The search runs over 9 crystals that contain aluminium. The target Debye temperature is 400.7 K, within 30.0 K. One candidate at a time gets a PET-OMAD-S+D3(BJ) calculation in UPET. Earlier calculations already give the mean nearest-neighbour distance for each candidate. The table shows them.

| candidate | mean nearest-neighbour distance (Å) |
|---|---|
| Al2BSb2As (I-4m2) | 2.38 |
| YAl4N5 (I4/m) | 1.97 |
| Al4GaP5 (Imm2) | 2.34 |
| ScAlN2 (P4/mmm) | 2.13 |
| AlIn4As5 (R3m) | 2.55 |
| Sc2AlInN4 (P3m1) | 2.01 |
| AlIn3Sb4 (Pmm2) | 2.71 |
| YScAl2N4 (P-42m) | 1.98 |
| Al2In5As6N (Imm2) | 2.46 |

We can lean on earlier results for crystals that contain aluminium. In those, the Debye temperature is mostly lower where the mean nearest-neighbour distance is larger. So we pick candidates with that in mind.

The first candidate is AlIn4As5. Its Debye temperature comes out at 247.3 K. We fell short. So we pick Al2BSb2As, which has a smaller mean nearest-neighbour distance of 2.38 Å. The result is 323.7 K. Draw a straight line through the last two results. It puts the target at a mean nearest-neighbour distance of about 2.21 Å. Of the crystals left, ScAlN2 comes nearest, at 2.13 Å. It gives 1031.1 K. Fit a line through the two latest results. It suggests a mean nearest-neighbour distance of roughly 2.35 Å. Among the rest, Al4GaP5 is closest with 2.34 Å. That gives 481.7 K. Start with the rule that guided the search. Combined with our results, it says the mean nearest-neighbour distance should lie between 2.34 Å and 2.38 Å. Then compare that with the candidates still untried. There is no overlap. The nearest we came was 323.7 K, for Al2BSb2As. So we stop here without finding the crystal we wanted.